The question here is at which pressure the volume per atom of W (bcc) reaches 15.92 Å³, within 0.02 Å³. We answer it with r2SCAN calculations in the unnamed code. Runs can only be done at the following settings: -2, -1, 0, 1.8, 3, 4.2, 7, 9, 15, 18, 30, 45, 50, 60, 75 and 100 GPa.

At 1.8 GPa, the first calculation gives 15.84 Å³. Given that pressure lowers the volume per atom, and with the last value too low, the search moves on to -2 GPa. That run gives 16.03 Å³.

The last two runs, joined by a straight line, point to about 0.2 GPa. So we take 0 GPa, the closest available setting, which gives 15.93 Å³. This is close enough to the target of 15.92 Å³, which ends the search after three runs.

For reference, this is the full list of runs, oldest first:

| pressure (GPa) | volume per atom (Å³) |
|---|---|
| 1.8 | 15.84 |
| -2 | 16.03 |
| 0 | 15.93 |